Target: a mean nearest-neighbour distance of 2.6331 Å for SrSi2 (P4_332), within 0.0003 Å. The setting varied is thickness of a film with (001) faces, and each run is carried out with PET-OMAD-S in UPET. The workflow supports runs at the following settings only: 4.9, 6.5, 8.1 and 9.7 Å.

The first run, at 6.5 Å, gives 2.6324 Å. Since the value is too low and one run gives no sense of direction, 9.7 Å is tried next. The result is 2.6400 Å. Since 6.5 Å and 9.7 Å bracket the target, 8.1 Å is tried next and gives 2.6331 Å. With 2.6331 Å at 8.1 Å, the target of 2.6331 Å is met and the search stops after three runs.